## Which of the crystals of three elements has the wanted degree of spin polarisation near the Fermi level

We searched 13 crystals of three elements for one with a degree of spin polarisation near the Fermi level of 99.6 %, within 4.0 %, computing the degree of spin polarisation near the Fermi level of each candidate in turn with PBE in CP2K. The crystal structures had been relaxed beforehand with LDA.

For each candidate the mean atomic mass was known beforehand, as the table shows.

| candidate | mean atomic mass (u) |
|---|---|
| ScTa2Fe (P4/mmm) | 115.7 |
| ZrTa2Fe (P4/mmm) | 127.2 |
| MoSnO4 (Cmmm) | 46.4 |
| TiVO4 (I-4m2) | 27.1 |
| Fe5Ni2Pt3 (P2/m) | 98.2 |
| Fe2CoCu (Pmmm) | 58.5 |
| FeNiB2 (Amm2) | 34.0 |
| CoWAs (P4/nmm) | 105.9 |
| Fe2Co2Pt (I4mm) | 84.9 |
| Fe3Ni3Pt2 (P4mm) | 91.7 |
| Ta2MnFe (P4/mmm) | 118.2 |
| VAlO3 (R3c) | 25.2 |
| MnZn2Ni (P4/mmm) | 61.1 |

Since crystals of three elements with a higher mean atomic mass have mostly shown a lower degree of spin polarisation near the Fermi level in earlier results, the candidates are chosen with this in mind. Starting with ScTa2Fe, we obtain 0.9 %. Since the result is too low, we chose VAlO3, whose mean atomic mass is lower at 25.2 u, and obtained 100.0 %. That is close enough to the target, 99.6 %, and the search ends with this crystal after two runs.